# Candidate search for a given band gap among crystals that contain iodine

Among 11 crystals that contain iodine, one with a band gap of 4.15 eV ± 0.20 eV is sought. Each candidate is calculated in turn, using rev-vdW-DF2 in CP2K 2026.2. All crystal structures come from a prior relaxation with PBEsol. For each candidate the mean atomic mass is known in advance:

\begin{tabular}{lr}
\hline
candidate & mean atomic mass (u) \\
\hline
Li4ICl3 (Pm-3m) & 32.6 \\
Sn2P2IBr (Cm) & 84.4 \\
KLi3Tl2I3Br3 (Cm) & 90.8 \\
K2Li3TlI3Br3 (Cm) & 77.0 \\
Ta3NbSe16I2 (F222) & 97.9 \\
Cs2GeSnI6 (R3m) & 121.9 \\
Sn4P4IBr3 (P1) & 80.4 \\
LiTlIBr (R3m) & 104.5 \\
Sn4P4I3Br (Cm) & 88.3 \\
Li4I3Cl (Pm-3m) & 55.5 \\
SnPI (Cm) & 92.2 \\
\hline
\end{tabular}

For crystals that contain iodine, earlier results indicate that band gaps mostly fall as mean atomic masses rise. Candidates are chosen accordingly.

The search begins with Ta3NbSe16I2, which gives 0.21 eV. That is too low. Next comes a crystal with a lower mean atomic mass: Li4I3Cl, at 55.5 u. It gives 4.23 eV. This crystal is the one sought. Search complete.